Here's a search for the biaxial strain in the (100) plane at which YCuSe2 (P2_1/c) has a band gap of 0.611 eV (tolerance 0.020 eV). All runs are PBEsol, done in GPAW 26.7.0. The calculations can only be done at -3, -1.5, 0, +1.5 and +3 %. Any answer has to come from that set.

The first run, at +1.5 %, gives 0.721 eV.

The value is above the target, but a single run doesn't show the direction. A second run at -1.5 % gives 0.948 eV.

From the last two runs, a linear estimate gives about +3.0 %. The next run is at +3 %, the closest setting available, and it gives 0.622 eV.

Good enough, as it's inside the tolerance, and the search ends there.